# Finding the share of Zn replaced by Cd that gives ZnTe (zinc blende) the wanted lattice parameter a

To find out at which share of Zn replaced by Cd the lattice parameter a of ZnTe (zinc blende) equals 6.0967 Å within 0.0030 Å, a series of SevenNet-l3i5+D3(BJ) runs was made in SevenNet. Runs exist for 0, 3.7, 6.25 and 12.5 % and for no other settings.

We start at 12.5 %, which gives 6.1495 Å.
An extreme setting was tried first. The value there is too high. Only one direction is left open. Setting 3.7 % is run next. It yields 6.1118 Å.
A linear estimate from the last two runs points to about 0.2 %. We use 0 %, the closest setting available, and get 6.0963 Å.
This lands within the tolerance around the target of 6.0967 Å, so no further runs are needed.

Here are all the runs described above, in the order they were made.

| share replaced (%) | a (Å) |
|---|---|
| 12.5 | 6.1495 |
| 3.7 | 6.1118 |
| 0 | 6.0963 |